Search among boron interstitials for a wanted defect formation energy

The question was which of 10 boron interstitials would give a defect formation energy of 2.76 eV, with a tolerance of 0.20 eV. Candidates were calculated one after the other with PBE in VASP.

The table below gives the maximum shift of a host atom for each candidate, taken from calculations made earlier.

| candidate | crystal structure | defect | max. shift of a host atom (Å) |
|---|---|---|---|
| CaPt2 | cubic Laves | B interstitial, cell of 25 atoms | 0.5 |
| TaNbN2 | P-3m1 | B interstitial, +1.2% biaxial strain in the (0001) plane, cell of 33 atoms | 1.5 |
| Fe | I4/mmm | B interstitial, cell of 33 atoms | 0.2 |
| Pd | fcc | B interstitial, cell of 28 atoms | 0.1 |
| AlIr | CsCl type | B interstitial, cell of 33 atoms | 0.4 |
| ZrN | NiAs type | B interstitial, cell of 37 atoms | 1.5 |
| Pt | fcc | B interstitial, cell of 28 atoms | 0.1 |
| AlBN2 | Cm | B interstitial, cell of 33 atoms | 1.3 |
| Al4In | I4/mmm | B interstitial, cell of 26 atoms | 0.2 |
| ZrNb3B8 | P6/mmm | B interstitial, cell of 25 atoms | 0.3 |

Among boron interstitials, earlier results indicated that the defect formation energy was mostly higher where the maximum shift of a host atom was larger. The search was guided by this. The search began with the B interstitial in Pt. Its defect formation energy was calculated as -0.11 eV. That was too low, so a crystal with a larger maximum shift of a host atom came next: the B interstitial in CaPt2, whose maximum shift of a host atom was 0.5 Å. It gave 1.74 eV. Because the last result was too low, the B interstitial in AlBN2, with a larger maximum shift of a host atom of 1.3 Å, was calculated next and gave 3.35 eV. No crystal was found. The guiding rule, together with the values obtained so far, narrowed the expected maximum shift of a host atom to the range from 0.5 Å to 1.3 Å, yet no candidate left untried lay within it. The nearest value came from the B interstitial in AlBN2, which gave 3.35 eV.